This section looks for a crystal among 11 crystals of three elements whose electronic permittivity is 6.6, within 0.2. Candidates are calculated one after another with PBE in VASP 6.6.1. For each candidate, the band gap is already known from earlier calculations:

| candidate | structure | band gap (eV) |
|---|---|---|
| ZrSi5N8 | R-3m | 1.6 |
| LiAsO3 | R-3 | 3.4 |
| Mg3PbF8 | Pm-3m | 4.2 |
| ScGa2N3 | P6_3mc | 2.1 |
| Ca4As2O | I4/mmm | 1.2 |
| SiGe3O8 | C2/m | 1.9 |
| Mg4Te3S | P-4m2 | 2.1 |
| Na3CuI4 | P-43m | 2.1 |
| LiPF6 | R-3 | 7.5 |
| CaLu2S4 | spinel | 2.7 |
| AlNO4 | I-4 | 5.7 |

Guided by earlier results for crystals of three elements, the search assumes that a larger band gap mostly means a lower electronic permittivity. The search begins with Ca4As2O, which gives 8.3. The result exceeds the target. Moving to a larger band gap, the next candidate is CaLu2S4 (2.7 eV), which gives 5.0. With the result too low, ZrSi5N8 follows, having a smaller band gap of 1.6 eV. It gives 6.5. With this result, the search has found its crystal.